Target: a formation energy of −1.65 eV/atom within 0.04 eV/atom. Candidates: 9 crystals that contain zirconium. Calculations: PET-OMat-S, UPET, one at a time. Mean nearest-neighbour distance of the candidates, from earlier calculations:

```
candidate,mean nearest-neighbour distance (Å)
MgZrHg6 (P-6m2),3.05
Zr2Hf2NbN5 (R-3m),2.25
ZrTi3Si4 (Pm),2.52
ZrTi6MoS16 (Immm),2.38
ZrMoSi3Ge (Amm2),2.70
Zr2Pb3S7 (I4/mmm),2.63
ZrTiC2 (P-3m1),2.26
Zr3Ti3N4 (Cm),2.12
ZrTaGe2 (Immm),2.69
```

Trend for crystals that contain zirconium from earlier results: larger mean nearest-neighbour distance, mostly higher formation energy. The candidates are chosen accordingly.

Starting with Zr2Pb3S7, the formation energy comes out as −0.86 eV/atom. Too high, so a crystal with a smaller mean nearest-neighbour distance is next: Zr2Hf2NbN5, with mean nearest-neighbour distance 2.25 Å. It gives −1.66 eV/atom. This meets the target of −1.65 eV/atom, so the search ends with this crystal.